### Finding the biaxial strain in the (001) plane at which CuSbSe2 (Pnma) reaches a set minimum direct gap

Using PBE in GPAW, I search for the biaxial strain in the (001) plane that gives CuSbSe2 (Pnma) a minimum direct gap of 0.515 eV, with a tolerance of 0.020 eV. The workflow only runs at a fixed set of settings, so I can choose among -1.5, 0, +1.5 and +3 % and no other values.

Starting at 0 %, I get 0.625 eV. That is too high, and one run does not tell me which way to go, so I make a second run at -1.5 %. It gives 0.664 eV. From the last two runs, a linear estimate gives roughly +4.2 %. I use +3 %, as close as the settings allow, and get 0.352 eV. The target is between what 0 % and +3 % gave, so I go to +1.5 % in between and get 0.502 eV. The search is complete after four runs, as the result falls within the tolerance.